### A search over biaxial strain in the (111) plane for a given density in ReO3 (ReO3 type)

The question is at which biaxial strain in the (111) plane the density of ReO3 (ReO3 type) reaches 7.459 g/cm³, to within 0.009 g/cm³. We answer it by calculation with PBEsol in the unnamed code. It is worth stating the constraint explicitly: the only settings available for runs are -3, -2, -1 and 0 %.

Starting at 0 %, we find 7.394 g/cm³.

The value so far is too low. Since stretching a crystal usually lowers its density, the next setting should lie on the side this indicates, and so we take −1 %, which gives 7.454 g/cm³. That lies within the tolerance of the target, so the search ends here.